At which strain along [010] under uniaxial stress does the density of YScTa2O8 (P2) reach 6.788 g/cm³, within 0.005 g/cm³? I answer this with MACE-MPA-0 calculations in MACE. My calculations cover -1, 0, +1 and +2 % and nothing else.

The first run, at 0 %, gives 6.850 g/cm³. The last result was too high. Since stretching a crystal usually lowers its density, the target lies toward +2 %, and that run gave 6.788 g/cm³. That is close enough to the target of 6.788 g/cm³, and the search ends here.